**Screening of films with (0001) faces for a prescribed ionisation energy**

The search covers 10 films with (0001) faces, with a target ionisation energy of 4.55 eV and a tolerance of 0.10 eV. Calculations are made with r2SCAN in GPAW 26.7.0, one candidate at a time. The band gap of each candidate is known from earlier calculations and is listed below.

| candidate | crystal structure | film | band gap (eV) |
|---|---|---|---|
| Si2Ge2Cl(0001) | – | 13 Å, H-capped, Cl at the surface | 0.7 |
| Sn(0001) | P6_3/mmc | 11.4 Å, H-capped | 0.2 |
| LuOF(0001) | R-3m | 6.2 Å | 5.0 |
| GaP(0001) | R-3m | 6.4 Å | 2.2 |
| In2O3(0001) | R-3c | 9.7 Å | 1.9 |
| Lu2S3(0001) | R-3c | 12.0 Å | 2.7 |
| Ge4Br(0001) | – | 13 Å, H-capped, Br at the surface | 0.2 |
| SnO2(0001) | P3_221 | 8.3 Å | 2.3 |
| BeF2(0001) | P3_121 | 10.6 Å | 7.8 |
| Ge3N4(0001) | P6_3/m | 7.7 Å | 1.2 |

Among films with (0001) faces, a larger band gap has mostly been found together with a higher ionisation energy in earlier calculations, and the search is guided accordingly. The first candidate is LuOF(0001), with an ionisation energy of 6.74 eV. Since the value is too high, In2O3(0001) is calculated next for its smaller band gap of 1.9 eV. The result is 6.54 eV. The result is too high. Sn(0001), whose band gap is smaller at 0.2 eV, follows and gives 4.57 eV. This crystal is therefore the one that was sought, and the search ends.